# Search for a given bulk modulus among crystals that contain magnesium

Calculations with PBEsol in the unnamed code, done one candidate at a time, are used to find which of 12 crystals that contain magnesium has a bulk modulus of 75 GPa within 5 GPa.

From earlier calculations, the formation energy of every candidate is already known:

```
candidate     structure  formation energy (eV/atom)
MgZnO2             P3m1                      −2.063
Mg3ZnAg2       P6_3/mmc                       0.054
MgZrAl2O6        P4/mmm                      −2.750
MgZn3Te2Se2        P3m1                      −0.589
MgZn4S5           I-4m2                      −0.941
MgHg4Se5          I-4m2                      −0.403
MgZnBi4O12           Pm                      −1.033
Mg2ZnHgTe2S2       Fmm2                      −0.712
CaMg2ZnCd2O6         Cm                      −1.921
MgCdO2            P-4m2                      −1.811
Mg2ZnHgS4         I-42m                      −0.963
Mg5Zn2O7           C2/m                      −2.372
```

Within crystals that contain magnesium, earlier results link a higher formation energy to a lower bulk modulus in most cases, which guides the choice of candidates. A first calculation, for Mg3ZnAg2, yields 53 GPa. The value is below the target. A candidate with a lower formation energy, MgHg4Se5 at −0.403 eV/atom, gives 50 GPa. The rule of thumb fails for MgHg4Se5, whose result moved away from the target. The search continues with this in mind, as formation energy is not all that matters. Since the result falls short of the target, Mg2ZnHgTe2S2 follows, its formation energy being lower at −0.712 eV/atom. The result is 48 GPa. Against expectation, the result for Mg2ZnHgTe2S2 moves away from the target, so formation energy is not the only influence. With the result too low, MgZnBi4O12 is chosen for its lower formation energy of −1.033 eV/atom. It returns 91 GPa. On a straight line through the previous two results, the target falls at a formation energy of about −0.914 eV/atom. Next is MgZn4S5 (−0.941 eV/atom), giving 74 GPa. That value meets the target of 75 GPa, so this crystal is the one looked for.